The aim is to find which of 12 crystals that contain titanium has a volume per atom of 15.3 Å³, within 0.3 Å³. The volume per atom is calculated for one candidate at a time with PBEsol in VASP. Known values of mean atomic mass for each candidate are given in the table.

```
candidate   structure  mean atomic mass (u)
TiTaW2           P4mm                149.12
Zr3TiO8          Pmm2                 37.46
Ca2TiGeN4         I-4                 32.09
TiTaNb2          Pmmm                103.66
HfTiTaRuO8        P-1                 53.03
Hf2TiVSi4        Pmmm                 71.02
TiPbTeO2         P4mm                 82.93
TiNbAlC         P-6m2                 44.94
TiAlWSn3           Cc                102.47
ZrTiN2           Pmmn                 41.78
LaTi2BiO6        Pmm2                 53.96
TiWGe4         P4/mmm                 87.04
```

Earlier results for crystals that contain titanium show that those with a higher mean atomic mass mostly have a larger volume per atom. This was used to guide the choice.

The first calculation is for TiAlWSn3 and gives 20.1 Å³. Because the result is too high, TiNbAlC is calculated next, as its mean atomic mass of 44.94 u is lower. It gives 13.9 Å³. From the last two results, a linear estimate gives roughly 57.93 u for the mean atomic mass. The candidate left that comes nearest is LaTi2BiO6 (53.96 u). It gives 13.7 Å³. This result for LaTi2BiO6 does not follow the rule of thumb, as it is further from the target. Other factors besides mean atomic mass must matter. Since the value is too low, the next candidate should have a higher mean atomic mass. Hf2TiVSi4 (71.02 u) is chosen and gives 15.2 Å³. Since the result agrees with 15.3 Å³, this crystal is the one that was looked for.